# Finding the share of Ti replaced by Hf that gives ZrTi3O8 (C2/m) a desired band gap

At which share of Ti replaced by Hf does the band gap of ZrTi3O8 (C2/m) come to 3.7 eV, within 0.1 eV? We settle this by calculations with PBE in VASP 6.6.1. Calculations are available only at the following settings: 0, 33.3, 66.7 and 100 %.

The first run, at 33.3 %, gives 2.1 eV. Since the result is too low and one point says nothing about the trend, we add a run at 100 %. It gives 3.7 eV. Since this agrees with 3.7 eV within the tolerance, the search is complete after two runs.